## Searching crystals that contain oxygen for a target density

Aim of this experiment: find, among 11 crystals that contain oxygen, one with a density of 1.6 g/cm³ (tolerance 0.3 g/cm³). Method: rVV10 in the unnamed code, one candidate after the other. For every candidate, the mean atomic mass is known beforehand. It is given in the following table.

| candidate | structure | mean atomic mass (u) |
|---|---|---|
| MgCdPb2O4 | I4mm | 76.9 |
| H15C14SO | P-1 | 7.5 |
| SrPb3O4 | Pm | 96.7 |
| H6C14SN2OF2 | P-1 | 11.1 |
| Pb4TeSeSO | Pm | 135.4 |
| MgSn3O4 | P4mm | 55.6 |
| Sn2O3 | C2/m | 57.1 |
| CO | P2_13 | 14.0 |
| HfCdCu2O4 | P4mm | 60.2 |
| CaCdO2 | P4/mmm | 46.1 |
| CO2 | I-42d | 14.7 |

Previous results for crystals that contain oxygen suggest a rule we can use here: a higher mean atomic mass mostly comes with a higher density. We pick candidates accordingly.

The first candidate is Sn2O3. Its density comes out as 5.9 g/cm³.

That is too high, so a crystal with a lower mean atomic mass is next: H15C14SO, with a mean atomic mass of 7.5 u. It gives 1.3 g/cm³.

This crystal is therefore the one we were looking for, and the search ends after two runs.